## The band gap of CO2 (P3_221) as a function of pressure

At what pressure would the band gap of CO2 (P3_221) reach 6.11 eV, within 0.01 eV? Calculations with PBEsol in VASP 6.6.1 were used to find out. Only a fixed set of settings was available for the simulations: 0, 2.5, 5, 7.5 and 10 GPa.

The initial run was made at 7.5 GPa and gave 6.19 eV. That was too high, and a single run could not show which way to go, so a second run followed at 10 GPa. It gave 6.23 eV.

Fitting a straight line to the last two runs gave an estimate of about 2.5 GPa. The closest available setting was 2.5 GPa, and it yielded 6.12 eV. That was close enough to 6.11 eV, and the search ended after three runs.